Using SevenNet-0 in SevenNet, we look through 11 crystals of three elements one by one for a Young's modulus of 59.0 GPa, within 2.0 GPa.

The mean nearest-neighbour distance of each candidate is already known from earlier calculations and is listed below.

```
candidate         structure  mean nearest-neighbour distance (Å)
Al2CoPt              P4/mmm                                2.538
Ag3Br2F               P-3m1                                2.734
Zr3HfMn8               P3m1                                2.578
Al5Co3Ru2             P-6m2                                2.592
Al6CoNi2             I4/mmm                                2.429
NaMgPt4                 P-6                                2.809
Hf3VO8                   Cm                                1.956
CsNbSe3    cubic perovskite                                2.822
TiNb2C                 R-3m                                2.384
Ba4SrO5              I4/mmm                                2.676
ZnPdO2                 Pmna                                2.041
```

For crystals of three elements, previous results suggest that the Young's modulus is usually lower when the mean nearest-neighbour distance is larger. This steers the search.

Starting with NaMgPt4, the result is 85.4 GPa. This is above the target, so we move to a crystal with a larger mean nearest-neighbour distance, namely CsNbSe3 (2.822 Å), which gives 58.8 GPa. The result meets the target of 59.0 GPa, so this is the crystal we wanted.